The aim is to find the biaxial strain in the (001) plane that gives SrZn2Ge2 (I4/mmm) a volume per atom of 21.301 Å³, within 0.040 Å³. This is worked out with a series of calculations using PBE in VASP 6.6.1. Runs are possible at -2, -1, 0, +1 and +2 %, and at no other settings.

At 0 %, the first calculation comes out at 21.039 Å³.

With the current value too low, we can use a simple physical fact. Stretching a crystal usually gives it more volume. Following this, the search moves to +2 % and obtains 21.520 Å³.

On a straight line through the last two points, the target sits at about +1.1 %. The closest setting available is +1 %, with a result of 21.282 Å³.

This is close enough to the target of 21.301 Å³, and the search stops.